Out of 11 crystals that contain hafnium, one with a maximum atomic spin moment of 0.479 μB is wanted, within 0.090 μB. The maximum atomic spin moment of each candidate is calculated separately, with SCAN in VASP 6.6.1. The structures used here come from an earlier relaxation with PBE. Previous calculations provide the density of states near the Fermi level for all candidates, summarised here.

```
candidate,DOS within 0.2 eV of the Fermi level (states/eV per atom)
HfVNiSi2 (I-4m2),0.620
HfVP2 (Imm2),0.406
Hf2TiVN4 (P2/m),0.237
CaHfRu2O6 (R32),0.843
Hf3MoSi4 (Pm),0.369
HfTiCoSi2 (I-4m2),0.515
HfCrCN (R3m),0.204
Zr2HfCrN4 (R3m),0.252
ZrHfCr2N4 (Cmmm),0.323
HfCoNiSi2 (I-4m2),0.364
HfTiTaO6 (Imm2),0.520
```

Among crystals that contain hafnium, a higher density of states near the Fermi level has mostly gone together with a smaller maximum atomic spin moment in earlier results, and the search uses this to choose the next candidate.

1. The first candidate is ZrHfCr2N4, and its maximum atomic spin moment comes out at 2.919 μB.
2. The result is above the target. We therefore move to a crystal with a higher density of states near the Fermi level, namely CaHfRu2O6 (0.843 states/eV per atom), which gives 0.000 μB.
3. Since the value is too low, the next choice is HfVNiSi2, with a lower density of states near the Fermi level of 0.620 states/eV per atom. The result is 1.869 μB.

After three runs, the search ends without a match. The results so far, together with the rule that guided the search, place the wanted crystal at a density of states near the Fermi level between 0.620 states/eV per atom and 0.843 states/eV per atom. None of the remaining candidates falls in that range. The closest result was that of CaHfRu2O6, at 0.000 μB.